Which of 12 crystals that contain zinc reaches a band gap of 1.79 eV? A deviation of up to 0.07 eV is accepted. The candidates are calculated one after the other, using PBE in VASP 6.6.1. Input data: the formation energy of each candidate, from earlier calculations.

```
candidate	structure	formation energy (eV/atom)
Zn3HgTe4	P3m1	-0.3640
ZnCdRh4O8	F-43m	-0.8889
MgZn3Si4N8	R-3m	-0.4662
K4ZnSeC	R3m	-0.0007
Zn3Pt3Sn2	Pmm2	-0.2887
Zn6AlBi	R-3m	0.1176
Nb3Zn4W3	Amm2	0.1763
Mg2Zn2SiSnO8	Imm2	-2.0687
Zn6Be4Te6SeS3	Pm	-0.5082
Zn3SiO5	P4/nmm	-1.7990
MgZn3Ge2Sn2N8	P1	-0.1508
Zn3HgTe2SeS	Cm	-0.4497
```

Earlier results cover crystals that contain zinc. Within this group, the band gap is mostly smaller when the formation energy is higher. This trend guides the next choice.

The first calculation is for Zn3HgTe2SeS. The result is 0.34 eV. Too low. The next pick is Mg2Zn2SiSnO8, whose formation energy is lower, at -2.0687 eV/atom. It gives 1.77 eV. The tolerance is met. This crystal is the result of the search.